## Finding the biaxial strain in the (0001) plane that gives LaGa2Pt3 (P6/mmm) a chosen density of states near the Fermi level

For LaGa2Pt3 (P6/mmm), the question is which biaxial strain in the (0001) plane brings the density of states near the Fermi level to 0.388 states/eV per atom within 0.004 states/eV per atom. Calculations with PBEsol in FLEUR were used to find out. Prior to the calculations reported here, each structure was relaxed with r2SCAN. In practice, runs were possible at the following settings and no others: 0, +1, +2 and +3 %.

I started at 0 %, which gives 0.351 states/eV per atom. The first run used the setting at one end of the available range, and the value it gave was too low. This meant that only the settings on one side of it were left to try, so the next run used +2 %, which gave 0.390 states/eV per atom. This lies close enough to the target of 0.388 states/eV per atom, and the search was therefore stopped after two runs.